This report tracks a search among 9 crystals of space group P4mm for a density of states near the Fermi level of 0.81 states/eV per atom within 0.02 states/eV per atom, using WC in SIESTA, one candidate per run. For each candidate, the volume per atom from earlier calculations is listed below.

<table>
<tr><th>candidate</th><th>volume per atom (Å³)</th></tr>
<tr><td>Ca2LaGeP</td><td>31.578</td></tr>
<tr><td>Cu3S2</td><td>14.695</td></tr>
<tr><td>Ti2Al3Co</td><td>14.567</td></tr>
<tr><td>ReMoO6</td><td>13.513</td></tr>
<tr><td>TiTaRhRu</td><td>14.982</td></tr>
<tr><td>AlNiCuRu</td><td>12.178</td></tr>
<tr><td>LiGa3Hg3Bi</td><td>20.622</td></tr>
<tr><td>Cu3Se2</td><td>16.294</td></tr>
<tr><td>Cu3Te2</td><td>18.930</td></tr>
</table>

Earlier results for crystals of space group P4mm show that those with a larger volume per atom mostly have a lower density of states near the Fermi level. This guides the choice.

1. Cu3Te2 comes first and gives 0.40 states/eV per atom.
2. This is too low, so next is a crystal with a smaller volume per atom: AlNiCuRu, with 12.178 Å³. It gives 0.99 states/eV per atom.
3. Linear estimate from the last two results: volume per atom about 14.238 Å³. Nearest remaining: Ti2Al3Co, with 14.567 Å³, giving 0.83 states/eV per atom.

Ti2Al3Co meets the target with 0.83 states/eV per atom, after three runs.